We look for the biaxial strain in the (001) plane at which the strain normal to the plane of Cu6MoSnS8 (Pm) reaches 1.0 % within 0.1 %, and answer this with PET-MAD-S 1.6 calculations in UPET 0.3.1. Calculations are possible at -1, -0.5, +0.5 and +1 % and at no intermediate or further settings.

We start at +1 % and obtain −1.0 %. So far the result is too low, and a crystal that is stretched in a plane usually gets thinner across it. The search therefore continues with −0.5 % and obtains 0.5 %. Drawing a straight line through the last two results, we expect the target at about −1.00 %. The nearest setting, −1 %, yields 1.1 %. The value falls within the tolerance, and the search concludes here.